At which biaxial strain in the (0001) plane does the band gap of Al3AsP2 (P3m1) reach 1.046 eV, within 0.010 eV? Calculations with PBEsol in VASP answer this. The choice is limited to -2.4, -1.6, -0.8 and 0 %, since these are the only settings at which runs can be made.

The result of the first run, at 0 %, is 1.216 eV.

The search began at the edge of the available settings, where the result came out too high. This leaves one direction open, and the run with -0.8 % gives 1.136 eV.

A linear estimate from the last two results places the target near -1.70 %, so the next run is at -1.6 %, the closest setting. It gives 1.043 eV.

This meets the target of 1.046 eV within the tolerance, and no further runs are needed.